The question addressed here is which biaxial strain in the (001) plane brings the strain normal to the plane of Ge3Sn5 (P-43m) to 1.700 %, to within 0.300 %, and it is answered by a series of GFN1-xTB calculations with tblite. Runs are available at -2.4, -1.2, +1.2 and +2.4 % and at no other setting.

Starting at +2.4 %, we obtain -3.163 %. As the current result is too low and a crystal that is stretched in a plane usually gets thinner across it, the search continues on the side this indicates, with -1.2 %. That run gives 1.553 %. Since this falls inside the tolerance, the search ends, after two runs in total.